Calculations with PBE in VASP, performed for one candidate at a time, were used to find which of 12 crystals of space group R-3m has a density of 7.52 g/cm³, within 0.30 g/cm³.

Known values of the mean atomic mass for all candidates are given in the following table.

| candidate | mean atomic mass (u) |
|---|---|
| Al2TeN | 48.9 |
| Cs2Al2S3O | 54.0 |
| CrCo3 | 57.2 |
| K2ZrAl2O6 | 29.0 |
| Pb2TeO | 139.5 |
| AlW | 105.4 |
| Li7AuO4 | 25.8 |
| TaMo3N4 | 65.6 |
| GaCd3 | 101.7 |
| Zr2CN | 52.1 |
| CaHgI2F2 | 88.7 |
| Ti5C2N3 | 30.5 |

In earlier results for crystals of space group R-3m, those with a higher mean atomic mass were mostly found to have a higher density, and the candidates were selected accordingly.

We began with Ti5C2N3, whose density comes out as 5.16 g/cm³. The result falls short of the target. Moving to a higher mean atomic mass, we calculated Cs2Al2S3O (54.0 u) and obtained 3.13 g/cm³. Against the expected trend, Cs2Al2S3O moved the result further from the target. Since the mean atomic mass does not account for everything, we continued. Being too low, the value calls for a higher mean atomic mass. For AlW, with 105.4 u, the result is 11.10 g/cm³. Assuming a linear relation between the last two points, the target corresponds to a mean atomic mass of roughly 82.3 u. Among the candidates left, CaHgI2F2 is closest at 88.7 u, and it yields 4.00 g/cm³. From the last two results, a straight line meets the target at a mean atomic mass of roughly 97.0 u. Among those left, GaCd3 is nearest with 101.7 u, and its result is 7.63 g/cm³. Since its value matches the target of 7.52 g/cm³ within the tolerance, this crystal is the one that was looked for.